### Matching a wanted density within crystals of two elements

Among 10 crystals of two elements, the workflow searches for one with a density of 3.53 g/cm³ within 0.40 g/cm³. The density is obtained from PBE calculations in VASP 6.6.1, one candidate at a time.

The following table gives the mean atomic mass of every candidate, which is known in advance.

| candidate | structure | mean atomic mass (u) |
|---|---|---|
| Si2C3 | R3m | 18.44 |
| ZrNi | CsCl type | 74.96 |
| Ag3Ir | Cu3Au type | 128.96 |
| Zn11Cd | Pmm2 | 69.30 |
| GaHg2 | P-62m | 156.97 |
| SiC3 | C2 | 16.03 |
| Al3Pt | P2/m | 69.01 |
| CuO | wurtzite | 39.77 |
| AgAu3 | Cu3Au type | 174.69 |
| SiC | wurtzite | 20.05 |

Previous results for crystals of two elements point to a common trend, in which candidates with a higher mean atomic mass mostly have a higher density. This trend is used to pick the next candidate.

The first calculation is for Al3Pt. Its density comes out as 6.80 g/cm³. Since the value is too high, a candidate with a lower mean atomic mass is chosen next. This is SiC, whose mean atomic mass is 20.05 u, and its result is 3.17 g/cm³. This value matches 3.53 g/cm³ within the tolerance, so this crystal is the one that was looked for.